The task: find, among 13 crystals that contain selenium, a crystal whose band gap is 1.686 eV within 0.050 eV. We run HSE06+D3(BJ) in VASP 6.6.1, one candidate at a time. We used structures already relaxed with PBE and did not relax them again.

For all candidates the mean atomic mass is known in advance:

| candidate | structure | mean atomic mass (u) |
|---|---|---|
| Cd5PbSe6 | P3m1 | 104 |
| Zn3HgTe2Se2 | P3m1 | 101 |
| Mg2GeSe4 | I-4 | 62 |
| Mg6Te3Se2S | P-62m | 60 |
| AgBiP2Se6 | P2_1 | 85 |
| NaBiP2Se6 | P2_1 | 77 |
| Cs5AgSeS2 | Cm | 102 |
| Mg2Hg2Te3Se | Pmm2 | 114 |
| Zn8Te5Se2S | Pm | 84 |
| RbK3Te4Se | R3m | 88 |
| Mg3ZnHg2Se6 | P3m1 | 84 |
| Cs2Rb2Se3S3 | Cm | 77 |
| BaHgPbSe3 | P-6 | 130 |

In earlier results for crystals that contain selenium, the band gap was mostly smaller where the mean atomic mass was higher. This tells us which candidate to try next.

The first calculation, for NaBiP2Se6, gives a band gap of 2.451 eV. Above the target, so a higher mean atomic mass is next: Cs5AgSeS2 with 102 u. Result: 1.654 eV. This is the crystal we were after, found after two runs.